We want to find the biaxial strain in the (001) plane at which the density of FeNiPd2 (P4/mmm) comes to 10.451 g/cm³, to within 0.010 g/cm³, using PBEsol calculations in GPAW 26.7.0. The available settings are -1, 0, +1 and +2 %, and any answer must come from this list.

At +2 %, the starting point, the result is 10.310 g/cm³. Our current value was too low. Physics helps here: stretching a crystal usually lowers its density. That fixes the side of the next setting, +1 %, and the run there gave 10.380 g/cm³.

A linear estimate from the two most recent runs gives about 0.0 %. The nearest available setting is 0 %, which yields 10.457 g/cm³. That result falls inside the tolerance, and the search ends after three runs.